## Thickness of a film with (11-20) faces at which TiTaCN (R3m) attains the wanted work function

At which thickness of a film with (11-20) faces does the work function of TiTaCN (R3m) come to 3.893 eV, within 0.010 eV? This is answered by PBEsol calculations carried out in VASP. Only 4.6, 6.1, 7.7 and 9.2 Å are supported as settings for new runs.

A first run is made at 7.7 Å, giving 3.691 eV. This is too low, and the direction is not yet known, so a second run is made at 6.1 Å. It gives 3.893 eV. This is within the tolerance, and the search ends.